This section asks what biaxial strain in the (001) plane brings the mean nearest-neighbour distance of In2Au (antifluorite) to 2.8248 Å. A tolerance of 0.0009 Å applies, and the calculations use r2SCAN in the unnamed code. Runs can be carried out at -3, -2, -1 and 0 %, and at no other setting.

The initial run is made at 0 % and gives 2.8430 Å. Because stretching a crystal usually moves its atoms apart, the search can respond to a value that is too high in a definite way. It continues with -2 %. That run gives 2.8310 Å. Drawing a straight line through the two latest points places the target near -3.0 %. The run is made at -3 %, the nearest available setting, and gives 2.8250 Å. This meets the target of 2.8248 Å within the tolerance. Three runs were needed in total.